**In search of the right pressure: the band gap of SrAgOF (P4/nmm)**

At which pressure does the band gap of SrAgOF (P4/nmm) reach 1.60 eV, within 0.01 eV? Calculations with HSE06@PBE in GPAW are used to answer this question. The crystal structures used here had previously been relaxed with PBE. Calculations are available only at the following settings: 0, 2, 4 and 8 GPa.

Starting at 0 GPa gives a value of 1.54 eV. With the extreme setting of the first run giving too low a result, every remaining candidate lay on a single side of it. Of these, 4 GPa was tried next, and the calculation returned 1.66 eV. The two latest results, joined by a straight line, suggest about 2.0 GPa. At 2 GPa, the closest available value, the calculation gives 1.60 eV. This satisfies the requirement. The setting 2 GPa gives 1.60 eV, close enough to 1.60 eV, after three runs.